## Search among elemental crystals for a given maximum zone-centre phonon frequency without LO shift

Task: find, among 11 elemental crystals, a crystal whose maximum zone-centre phonon frequency without LO shift is 531.5 cm⁻¹ (tolerance 50.0 cm⁻¹). Method: optB88-vdW, program: CP2K 2026.2, one candidate per run. Previous calculations provide the mean nearest-neighbour distance of all candidates. They are collected in the following table.

| candidate | structure | mean nearest-neighbour distance (Å) |
|---|---|---|
| Re | hcp | 2.75 |
| C | diamond | 1.55 |
| Ru | hcp | 2.67 |
| Al | hcp | 2.86 |
| Os | hcp | 2.69 |
| Au | hcp | 2.91 |
| Ta | hcp | 2.89 |
| C | Fmmm | 1.42 |
| Si | diamond | 2.37 |
| Ti | hcp | 2.87 |
| Ge | diamond | 2.51 |

In earlier results for elemental crystals, the mean nearest-neighbour distance and the maximum zone-centre phonon frequency without LO shift mostly move in opposite directions: a larger mean nearest-neighbour distance, a lower maximum zone-centre phonon frequency without LO shift. This trend guides the search among the candidates.

For C (diamond), the first candidate, the calculated maximum zone-centre phonon frequency without LO shift is 1286.0 cm⁻¹. Too high, so a larger mean nearest-neighbour distance is chosen: Ge, at 2.51 Å. Result: 263.9 cm⁻¹. Fitting a straight line to the last two results gives a mean nearest-neighbour distance of roughly 2.26 Å. Of those left, Si (2.37 Å) is nearest, and its value is 508.0 cm⁻¹. The result is within the tolerance, so this is the crystal that was looked for.